The aim was to find the pressure at which the lattice parameter a of CoRuSi4 (R-3m) reached 3.6869 Å within 0.0060 Å. This was determined from PBEsol calculations in VASP 6.6.1. The grid of settings comprised 0, 5, 10, 15 and 20 GPa only.

The initial setting was 0 GPa, giving 3.7783 Å. The run so far had given a value that was too high. The next setting, 10 GPa, was taken on the side indicated because pressure usually shortens the lattice parameters. It yielded 3.7137 Å.

The straight line through the previous two runs crossed the target at about 14.1 GPa. At 15 GPa, the setting nearest to this, the value was 3.6854 Å. The value was within the tolerance, and the search was complete after three runs.

Each calculation reported in this section appears in the table below, in the order in which it was run.

```
pressure (GPa)   a (Å)
0               3.7783
10              3.7137
15              3.6854
```